Searching among crystals of space group P2/m that contain sulfur for a wanted mean nearest-neighbour distance

Using MACE-MPA-0+D3(BJ) in MACE 0.3.16, we calculate the mean nearest-neighbour distance of one candidate at a time, looking among 8 crystals of space group P2/m that contain sulfur for one that gives 2.4405 Å within 0.0100 Å.

Each candidate's mean atomic mass is known in advance and appears in the table.

| candidate | mean atomic mass (u) |
|---|---|
| ZrHf2SnS8 | 68.62 |
| Bi4Te3S3 | 131.49 |
| PtSnS4 | 73.67 |
| HfPtS4 | 83.64 |
| ZrPtS4 | 69.09 |
| TiPtS4 | 61.86 |
| ZrHf2TiS8 | 62.71 |
| Sb4Te3S3 | 96.60 |

When we look at earlier results for crystals of space group P2/m that contain sulfur, a higher mean atomic mass tends to go with a larger mean nearest-neighbour distance. That gives us a sensible way to choose.

We start with Bi4Te3S3. The calculation gives 2.8749 Å. We are above the target, so we go to PtSnS4, whose mean atomic mass of 73.67 u is lower. This gives 2.4349 Å. This crystal matches the target closely enough, and the search is complete.